Finding a suitable formation energy among crystals that contain indium

Which of 14 crystals that contain indium has a formation energy of -0.819 eV/atom, within 0.050 eV/atom? The formation energy was calculated for one candidate at a time with PBEsol in VASP 6.6.1. Values of the mean nearest-neighbour distance from earlier calculations are available for all candidates and are shown in the table.

```
candidate              mean nearest-neighbour distance (Å)
GaIn3As4 (Pm)                                       2.5534
AlGaIn2SbAs3 (Amm2)                                 2.5426
In6I3N (Fm-3m)                                      2.7808
GaIn3AsP3 (Pmm2)                                    2.4976
Ga2In2AsP3 (Fmm2)                                   2.4279
Sc2Ga2InN5 (R-3m)                                   2.1858
InCuSiO4 (I2_12_12_1)                               1.7694
InAgAu2 (I-4m2)                                     2.8865
YGa2InN4 (I-4)                                      2.0211
Rb2AlInSe4 (I-42m)                                  2.6919
Al7InN8 (P3m1)                                      1.9054
Al2Ga3InSb6 (C2)                                    2.8158
Al3InAs4 (P-43m)                                    2.4863
InNi2SbO6 (R3)                                      2.0186
```

The selection is guided by earlier results for crystals that contain indium: in these, a larger mean nearest-neighbour distance mostly goes with a higher formation energy.

The search begins with Al2Ga3InSb6, which gives 0.024 eV/atom. The next candidate is Sc2Ga2InN5, selected for its smaller mean nearest-neighbour distance of 2.1858 Å, since the previous value was too high. Its result is -0.827 eV/atom. This is the crystal that was looked for, and the search concludes after two runs.